For TaSeS (single layer), we look for the biaxial strain in its plane that brings the density of states near the Fermi level to 0.842 states/eV per atom, to within 0.004 states/eV per atom, using PBE calculations in GPAW. For this, the options are 0, +1, +2 and +4 %, with nothing outside that list.

First up is 0 %, giving 0.808 states/eV per atom. Run one used an extreme setting, and its value was too low. That leaves settings on one side only, and +2 % comes next, giving 0.840 states/eV per atom. Close enough to 0.842 states/eV per atom, so no further runs are needed.